### Searching films that contain silver for a target band gap

Among 9 films that contain silver, you look for a band gap of 1.54 eV, with a tolerance of 0.04 eV. The calculations run one by one in the unnamed code with HSE06. Earlier calculations give the mean nearest-neighbour distance for every candidate. We collect these values in the following table.

```
candidate           crystal structure    film  mean nearest-neighbour distance (Å)
AgSbS(100)                       Pnma  18.5 Å                               2.4555
Ag2SnSeS2(100)                 Cmc2_1  18.3 Å                               2.4428
Ag2GeTeS2(100)                   Imm2   4.1 Å                               2.3155
In2CuAgTe2Se2(100)                 C2  12.2 Å                               2.5594
BeAg2SnS4(100)                    I-4  14.1 Å                               2.2274
InAg2BS4(100)                     I-4  11.1 Å                               2.1279
GaAg2BS4(100)                     I-4  11.0 Å                               2.1216
CdAg2SiS4(100)                  I-42m  13.8 Å                               2.2564
Ag3AsS4(100)                   Pmn2_1   3.9 Å                               2.2481
```

Past results for films that contain silver guide the search. In these crystals a larger mean nearest-neighbour distance mostly means a smaller band gap.

The search begins with AgSbS(100). The calculation yields a band gap of 0.91 eV. That is too low, so the next candidate has a smaller mean nearest-neighbour distance: Ag2GeTeS2(100), with 2.3155 Å. It gives 2.39 eV. From a linear estimate, the target sits at a mean nearest-neighbour distance of about 2.3959 Å. Ag2SnSeS2(100), with 2.4428 Å, is the nearest candidate left and gives 1.55 eV. That matches the target of 1.54 eV, and the search ends after three runs.